# Screening crystals that contain yttrium by maximum zone-centre phonon frequency without LO shift

The question: which of 12 crystals that contain yttrium has a maximum zone-centre phonon frequency without LO shift of 760 cm⁻¹, within 20 cm⁻¹? We calculate the maximum zone-centre phonon frequency without LO shift with SevenNet-0 in SevenNet, one candidate at a time.

The mean atomic mass is already known for every candidate, as listed below.

```json
[
  {"candidate": "YGeSbTe4", "structure": "I-4m2", "mean atomic mass (u)": 113.39},
  {"candidate": "YScAlN3", "structure": "Imm2", "mean atomic mass (u)": 33.81},
  {"candidate": "LaYTi2Se6", "structure": "Fm-3m", "mean atomic mass (u)": 79.74},
  {"candidate": "CaYPS", "structure": "P4/mmm", "mean atomic mass (u)": 48.00},
  {"candidate": "CsYTi2O6", "structure": "P4/mmm", "mean atomic mass (u)": 41.35},
  {"candidate": "YAl4GaN6", "structure": "P3m1", "mean atomic mass (u)": 29.22},
  {"candidate": "YScAlN3", "structure": "P3m1", "mean atomic mass (u)": 33.81},
  {"candidate": "Y2Si3As4O3", "structure": "P-42_1m", "mean atomic mass (u)": 50.81},
  {"candidate": "YSc3Ga3In2N9", "structure": "P31m", "mean atomic mass (u)": 43.81},
  {"candidate": "TbY2ClO4", "structure": "P4/mmm", "mean atomic mass (u)": 54.52},
  {"candidate": "YGa2N3", "structure": "Immm", "mean atomic mass (u)": 45.06},
  {"candidate": "YAlNi4", "structure": "P-6m2", "mean atomic mass (u)": 58.44}
]
```

Earlier results for crystals that contain yttrium show that those with a higher mean atomic mass mostly have a lower maximum zone-centre phonon frequency without LO shift. We use this to guide the choice.

Starting with YGeSbTe4, we get 148 cm⁻¹. Below the target, so we choose YGa2N3, whose mean atomic mass of 45.06 u is lower, and obtain 537 cm⁻¹. Since the result is below the target, we pick YAl4GaN6, with a lower mean atomic mass of 29.22 u. Result: 769 cm⁻¹. This crystal meets the target, and we stop after three runs.